Calculations with PBE in VASP 6.6.1 are used to track down the biaxial strain in the (10-10) plane at which the volume per atom of Na2Pt (P6_3/mmc) comes to 21.735 Å³, allowing a margin of 0.020 Å³. Because runs can only be performed at 0, +0.5, +1 and +1.5 %, the question comes down to choosing among these settings.

At +1.5 %, the opening run comes out at 21.994 Å³. It is known that stretching a crystal usually gives it more volume. Since the value found so far is too high, the search shifts accordingly to +1 %, where the result is 21.858 Å³.

A straight line through the last two runs reaches the target at about +0.55 %. The nearest available setting is +0.5 %, which gives 21.730 Å³. With that, the target of 21.735 Å³ is met within the tolerance, and three runs turned out to be enough.